We look for the biaxial strain in the (010) plane that gives SrAg4PbO4 (C2) a band gap of 1.84 eV, within 0.01 eV, using PBE calculations in VASP 6.6.1. The available runs cover -3, -1.5, 0, +1.5 and +3 % and nothing in between.

At 0 %, the first calculation yields 1.82 eV. The value is below the target. One point gives no direction, so we try −1.5 % next and get 1.77 eV.

That step went the wrong way, so the next run lies on the other side, at +1.5 %. It gives 1.84 eV. The value meets the target of 1.84 eV within the tolerance. The search is complete after three runs.